# Candidate search for a specified maximum zone-centre phonon frequency without LO shift among crystals of three elements

This search looked for a crystal among 9 crystals of three elements whose maximum zone-centre phonon frequency without LO shift was 295.05 cm⁻¹ to within 6.00 cm⁻¹. Each candidate was calculated separately with r2SCAN in GPAW.

For each candidate, volume per atom was available from earlier calculations and is shown here.

\begin{tabular}{lrr}
\hline
candidate & structure & volume per atom (Å³) \\
\hline
Hg3Te2Se & I-4m2 & 33.54 \\
GaAgTe2 & I-42d & 30.51 \\
Cs2IBr & Heusler & 45.12 \\
In3As2P & I-4m2 & 27.49 \\
AlCuPt2 & P4/mmm & 13.86 \\
HfTaGe2 & P4/mmm & 18.81 \\
LuAuSn & half-Heusler & 24.03 \\
Li2GaIr & F-43m & 13.20 \\
Mg3ZnSe4 & Pm-3m & 20.09 \\
\hline
\end{tabular}

Candidates were picked using a trend seen in earlier results for crystals of three elements, where those with a larger volume per atom mostly showed a lower maximum zone-centre phonon frequency without LO shift.

The search began with Mg3ZnSe4, whose maximum zone-centre phonon frequency without LO shift came out as 229.65 cm⁻¹. Being too low, the value called for a crystal with a smaller volume per atom. AlCuPt2, at 13.86 Å³, was chosen and gave 252.96 cm⁻¹. To bring the value up toward the target, Li2GaIr was taken next for its smaller volume per atom of 13.20 Å³. The result was 442.50 cm⁻¹. The search ended without a match. Based on the results so far and the rule that guided the search, the wanted crystal was expected to have a volume per atom between 13.20 Å³ and 13.86 Å³, but none of the untried candidates fell in that range. The closest result was that of AlCuPt2, at 252.96 cm⁻¹.